Locating a target value of surface energy among films with (110) faces

The aim of this search is to identify, among 10 films with (110) faces, one whose surface energy equals 2.81 J/m² to within 0.10 J/m². Each candidate was calculated individually with SIESTA at the PBE level.

Earlier calculations provide the mean nearest-neighbour distance for every candidate. These values are collected in the following table.

```
candidate,crystal structure,film,mean nearest-neighbour distance (Å)
La2ZnAu(110),P4/mmm,10.7 Å,3.1277
Ni(110),fcc,9.9 Å,2.4179
AlFe(110),CsCl type,6.0 Å,2.4867
InSb(110),zinc blende,14.1 Å,2.8745
CdTe(110),rock salt,12.9 Å,2.9384
Ti2ZnPt(110),P4mm,6.8 Å,2.6350
SrCaPBr(110),P4/mmm,12.3 Å,2.9643
Ru(110),fcc,8.1 Å,2.5766
TiN(110),rock salt,4.5 Å,2.0684
InTe(110),rock salt,15.6 Å,3.1083
```

For films with (110) faces, earlier calculations indicate that the surface energy is mostly lower where the mean nearest-neighbour distance is larger. This relation informed the order in which candidates were examined.

1. We began with InTe(110), obtaining a surface energy of 0.33 J/m².
2. This is too low, so a crystal with a smaller mean nearest-neighbour distance was chosen next: Ni(110), with a mean nearest-neighbour distance of 2.4179 Å. It gives 2.77 J/m².

This is the crystal sought, identified after two runs.